Among 11 crystals of space group F-43m, the goal is an elastic constant C11 of 317.22 GPa, within 8.00 GPa. Candidates are calculated individually with PET-OMat-S using UPET. Earlier calculations give the mean nearest-neighbour distance for every candidate, listed below.

```
candidate	mean nearest-neighbour distance (Å)
MnFeCoSn	2.582
GaMo4Te8	2.653
Li2CdAg	2.855
ErYCdHg	3.221
ScAlCdAg	2.924
AlFeNiPt	2.582
Zr5SnN8	2.144
Zr5SiN8	2.026
SrZrPt4	2.870
Cu2PdSn	2.706
ScZrPt4	2.806
```

Earlier results show that, for crystals of space group F-43m, those with a larger mean nearest-neighbour distance mostly have a lower elastic constant C11. The choice of candidates follows this.

The first candidate, Cu2PdSn, gives 119.00 GPa. Too low, so the next choice is Zr5SiN8, whose mean nearest-neighbour distance is smaller at 2.026 Å. The result is 319.31 GPa. That is within tolerance, so this crystal is the answer to the search.